Using PBE in GPAW, we calculate the density of states near the Fermi level of 9 crystals of space group P3m1 that contain iridium one at a time until one reaches 1.22 states/eV per atom, within 0.04 states/eV per atom. All calculations start from crystal structures that were first relaxed with PBEsol. For every candidate, the mean atomic mass is known in advance and is given in the following table.

```
candidate    mean atomic mass (u)
NiIr2Mo2Si4                 83.04
NiIr2SiGe2                 102.75
Al3CuIr                     67.34
NiAgIr2                    137.75
CoNiIrSi6                   53.15
Al3Pt4Ir                   131.69
AlCoIr2                    117.59
NiIr2Ru                    136.05
Al6Pt3Ir                    93.94
```

The choice of candidates is guided by earlier results for crystals of space group P3m1 that contain iridium, in which a higher mean atomic mass usually came with a higher density of states near the Fermi level. Starting with Al3Pt4Ir, we obtain a density of states near the Fermi level of 0.50 states/eV per atom. That falls short of the target, which points to a higher mean atomic mass. The next candidate is NiAgIr2 (137.75 u), and it yields 1.20 states/eV per atom. The search thus ends with this crystal, which matches the target of 1.22 states/eV per atom within the tolerance. In total it took two runs.